### Share of S replaced by Se as a control parameter for the lattice parameter a of WS2 (single layer)

We want to find the share of S replaced by Se at which WS2 (single layer) has a lattice parameter a of 3.221 Å, to within 0.006 Å. The calculations are done with PBEsol in GPAW 26.7.0. In this protocol, the allowed settings are fixed to 0, 16.7, 66.7, 83.3 and 100 %. Intermediate settings cannot be run.

We begin with 83.3 %, which yields 3.248 Å.

Too high. To learn the direction, we make a second run at 100 %, which yields 3.270 Å.

Drawing a straight line through the last two results, we expect the target near 63 %. The closest setting we can use is 66.7 %. It gives 3.225 Å.

With 3.225 Å at 66.7 %, the target of 3.221 Å is reached. In total, three runs were needed.